A crystal is sought among 8 crystals of space group Cm whose entropy at 298 K lies within 0.8 J/(K·mol of atoms) of 15.9 J/(K·mol of atoms). The candidates are calculated in turn with r2SCAN, run in VASP 6.6.1.

The table below gives the volume per atom of every candidate, taken from earlier calculations.

| candidate | volume per atom (Å³) |
|---|---|
| Ga3InN4 | 12.4 |
| In3SbAsP | 29.6 |
| Ga3SbAsP | 23.7 |
| B3SbAsP | 14.3 |
| Al3SbAsP | 24.1 |
| GaAlN2 | 10.9 |
| GaAl3N4 | 10.6 |
| GaIn3N4 | 14.5 |

Earlier results for crystals of space group Cm show that those with a larger volume per atom mostly have a higher entropy at 298 K. This guides the choice of candidates.

The search begins with GaAlN2, and the result is 12.9 J/(K·mol of atoms).

Since the value falls short of the target, we turn to a crystal with a larger volume per atom, B3SbAsP (14.3 Å³). Its result is 15.4 J/(K·mol of atoms).

This matches the target of 15.9 J/(K·mol of atoms) within the tolerance. The crystal sought has been found.